The question was which of 11 crystals of space group P-3m1 has a minimum direct gap of 4.857 eV, within 0.100 eV. The minimum direct gap was calculated with HSE06 in the unnamed code, for one candidate at a time.

The table below gives the formation energy for each candidate, as obtained in earlier calculations.

```
candidate	formation energy (eV/atom)
Ba3Zr2PbO9	-2.847
SrPbO2	-1.693
HgPb2SeS2	-0.380
MgPb2S3	-0.847
Ca2SF2	-3.344
Sr2MgS3	-2.017
MgZn2N2	-0.201
Ba3ZrTi2O9	-3.290
BaSrO2	-2.579
BaMg2As2	-1.105
MgZn2P2	-0.470
```

For crystals of space group P-3m1, a higher formation energy has been found in earlier results to go mostly with a smaller minimum direct gap. The choice was guided by this. A value of 1.382 eV was obtained for MgPb2S3, the first candidate. To bring the result up, Ca2SF2 was taken next, as its formation energy of -3.344 eV/atom is lower. It gave 4.792 eV. A value of 4.792 eV was obtained for Ca2SF2, which meets the target of 4.857 eV. Two runs were needed in all.